# Finding the biaxial strain in the (100) plane that gives VWC2 (Pmm2) a chosen Fermi velocity

Calculations with PBE in Quantum ESPRESSO are used to find the biaxial strain in the (100) plane at which VWC2 (Pmm2) has a Fermi velocity of 2.994 ×10⁵ m/s. A deviation of up to 0.010 ×10⁵ m/s is accepted. A run can be set up at -2.25, -1.5, -0.75 and 0 %, but not at any other setting.

Starting at 0 %, the calculation gives 2.920 ×10⁵ m/s. The result of the first run, taken at an end of the available settings, is too low. This leaves the settings on one side only. With -0.75 %, the calculation gives 3.000 ×10⁵ m/s. This is within the tolerance. The search is complete.